Which of 11 films with (100) faces has a net spin moment per atom of 2.0 μB, within 0.1 μB? To answer this, we calculate the net spin moment per atom with PBE in the unnamed code, one candidate at a time.

The table below lists the density of states near the Fermi level of each candidate, taken from earlier calculations.

| candidate | crystal structure | film | DOS within 0.2 eV of the Fermi level (states/eV per atom) |
|---|---|---|---|
| FeNiB2(100) | I-4m2 | 5.9 Å | 0.57 |
| Fe2CoNi(100) | Imm2 | 4.9 Å | 0.90 |
| Fe2Co5(100) | – | 8 Å, Fe at the surface | 1.19 |
| Sr2HfRuO6(100) | I4/m | 11.4 Å | 0.21 |
| CoCu(100) | C2/m | 8.2 Å | 0.95 |
| Co2Si(100) | Pnma | 9.8 Å | 1.05 |
| NbMnGe2Sn2(100) | – | 8 Å, Sn at the surface | 0.67 |
| Co3PdIr3Si3Ge2(100) | – | 14 Å, Pd at the surface | 0.57 |
| V2SeO3(100) | – | 9 Å, Se at the surface | 0.46 |
| FeCo(100) | Cmmm | 9.9 Å | 1.01 |
| TiVO4(100) | I-4m2 | 5.7 Å | 0.26 |

For films with (100) faces, a higher density of states near the Fermi level has mostly gone together with a larger net spin moment per atom in earlier results. We use this to decide which candidate to try.

We begin with Co3PdIr3Si3Ge2(100). Its net spin moment per atom comes out as 0.2 μB. That is too low, so the next candidate should have a higher density of states near the Fermi level: Fe2Co5(100), at 1.19 states/eV per atom. It gives 2.0 μB. This matches the target within the tolerance, so this crystal is the one we were looking for.